Goal: find the strain along [001] under uniaxial stress that gives Rh (fcc) a density of 12.713 g/cm³, to within 0.009 g/cm³. Method: OFR2 in VASP. The setting is limited to a fixed set. It can take -3, -2, -1 and 0 %, and nothing in between.

Starting at 0 % gives 12.601 g/cm³.
So far the value is too low. Physics helps here: stretching a crystal usually lowers its density. The next run therefore uses -1 % and gives 12.647 g/cm³.
From the last two runs, a linear estimate gives about -2.4 %. The closest setting we can use is -2 %. This gives 12.692 g/cm³.
That moved toward the target but did not reach it. We continue to -3 %, which gives 12.735 g/cm³.
No setting meets the target. -3 % and -2 % are neighbours, and 12.713 g/cm³ lies between their results. Neither result is within the tolerance. The closest is -2 %, with 12.692 g/cm³. A straight line between the two results reaches 12.713 g/cm³ at about -2.5 %.